Finding the strain along [0001] under uniaxial stress that gives HfS2 (CdI2 type) a chosen effective hole mass

Using VASP with rev-vdW-DF2, we search for the strain along [0001] under uniaxial stress at which HfS2 (CdI2 type) reaches an effective hole mass of 0.75 mₑ, within 0.01 mₑ. Calculations are available only at the following settings: -2, -1, 0, +1 and +2 %.

The first run, at -1 %, gives 0.67 mₑ. The value is too low. Since one run cannot tell us in which direction to move, we try a second setting, 0 %, and obtain 0.71 mₑ. A straight line through the last two runs reaches the target at about +1.0 %. The nearest available setting is +1 %, which gives 0.73 mₑ. From a straight line through the two most recent results, the target lies at about +2.0 %. So the next run is at +2 %, the nearest available setting. It gives 0.75 mₑ. That is close enough to 0.75 mₑ, and the search stops after four runs.